Our goal is a transverse strain of 0.39 % for ZnS (zinc blende), within 0.04 %, and the setting we can change is the strain along [111] under uniaxial stress. We find it by running PBEsol calculations in VASP. We cannot choose any setting we like here. The only ones we can run are -1.5, -0.75, +0.75 and +1.5 %.

We begin at +1.5 %. This first run gives -0.35 %. Let us use what we know from physics. The current value is too low, and a crystal that is stretched in one direction usually shrinks across it. That points us toward +0.75 %, and the calculation gives -0.18 %.

A straight line through the last two runs reaches the target at about -1.76 %. The nearest setting available is -1.5 %, and it gives 0.38 %. This meets the target: at -1.5 %, the value is 0.38 %, close enough to 0.39 %. That took three runs.